The target is a volume per atom of 13.68 Å³ for V6OsGe (Pm-3), with a tolerance of 0.01 Å³. Runs with PBE in VASP 6.6.1 are made at different values of the strain along [110] under uniaxial stress until it is met. No settings other than -1.5, 0, +1.5 and +3 % can be run.

The initial run is made at +3 % and gives 13.76 Å³. Because stretching a crystal usually gives it more volume, the search can respond to a value that is too high in a definite way. It continues with +1.5 %. That run gives 13.68 Å³. This result is within the tolerance. No further run is needed.